To find which of 10 films that contain antimony had a surface energy of 1.357 J/m² (tolerance 0.040 J/m²), I calculated the surface energy candidate by candidate using VASP with r2SCAN. The mean nearest-neighbour distance of each candidate was already known from earlier calculations:

```
candidate         crystal structure    film  mean nearest-neighbour distance (Å)
ThSb2(100)                   P4/nmm   6.5 Å                                3.126
B3SbAs2(11-20)                 P3m1   5.2 Å                                2.076
Al2InSb3(010)                  Imm2  13.3 Å                                2.690
Al4SbAs2P(11-20)               P3m1   8.2 Å                                2.416
Ge2BiSbTe5(010)                  Cm   6.1 Å                                2.771
NiCuSb2(10-10)                P-3m1  10.5 Å                                2.529
CdSb(010)                      Pbca   4.1 Å                                2.782
NaSbO3(100)                    Pnma   5.5 Å                                1.995
GaIn3Sb2As2(010)                 Cm  11.0 Å                                2.596
InSb(11-20)                wurtzite   6.9 Å                                2.825
```

In earlier results for films that contain antimony, the surface energy was mostly lower when the mean nearest-neighbour distance was larger, which I used to pick the next candidate.

The search began with Al2InSb3(010), for which I got 0.634 J/m². The result was below the target, so the next candidate needed a smaller mean nearest-neighbour distance. I chose B3SbAs2(11-20) (2.076 Å), which gave 1.360 J/m². Since that was close enough to 1.357 J/m², this crystal was the one sought.